Screening of crystals of space group R3m that contain silicon for a specified density

The task is to find which of 8 crystals of space group R3m that contain silicon has a density of 5.7 g/cm³, to within 0.2 g/cm³. The density is calculated for one candidate at a time with MACE-MPA-0 in MACE.

The candidates and their known mean atomic masses are listed below.

```
candidate     mean atomic mass (u)
CoNi2Ru2Si10                 43.95
Si3CO8                       18.69
Si7Pb                        50.47
SiGe                         50.36
Si9C                         26.48
Ti4Co7Si3Ge3                 53.30
HfSiC2                       57.65
HfSi3O8                      32.56
```

Among crystals of space group R3m that contain silicon, a higher mean atomic mass has generally gone with a higher density in earlier results, and the search is steered accordingly.

We began with Si7Pb, which gives 3.7 g/cm³. This is below the target, so a crystal with a higher mean atomic mass was chosen next: HfSiC2, whose mean atomic mass is 57.65 u. It gives 7.1 g/cm³. The last two results, joined by a straight line, point to a mean atomic mass of about 54.69 u. Ti4Co7Si3Ge3, with 53.30 u, is the closest remaining candidate and gives 7.0 g/cm³. Search closed after three runs. On the results to date and the rule used to guide the search, the required crystal should have a mean atomic mass between 50.47 u and 53.30 u. None of the candidates not yet tried falls within that range. The nearest result was that of Ti4Co7Si3Ge3, at 7.0 g/cm³.